I want the biaxial strain in the (0001) plane that brings the mean nearest-neighbour distance of TiAs (NiAs type) to 2.5656 Å, within 0.0010 Å, and I find it through LDA calculations in VASP. Runs are possible at -0.8, 0, +0.8 and +1.6 %, and at no settings outside this list.

At −0.8 %, the first calculation yields 2.5538 Å.
So far the result has been too low. Stretching a crystal usually moves its atoms apart, which is why I chose 0 % for the next run. The result was 2.5591 Å.
A straight line through the last two runs reaches the target at about +0.98 %. The nearest available setting is +0.8 %, which gives 2.5656 Å.
This result is close enough to the target of 2.5656 Å, and I end the search after three runs.